Which share of Se replaced by S gives SnSe2 (single layer) a band gap of 1.1 eV, within 0.1 eV? We answer this with PBEsol calculations in VASP. Here the calculation accepts only a few settings, namely 0, 16.7, 50, 83.3 and 100 %.

At 83.3 %, our first run yields 1.4 eV. Too high. With only one run we lack a direction, so we calculate at 100 % and find 1.5 eV. The change goes the wrong way. On the other side, at 16.7 %, we find 0.8 eV. A linear estimate from the last two runs points to about 52 %. We run at 50 %, the closest setting we have, and get 1.1 eV. With this value inside the tolerance, the search is complete after four runs.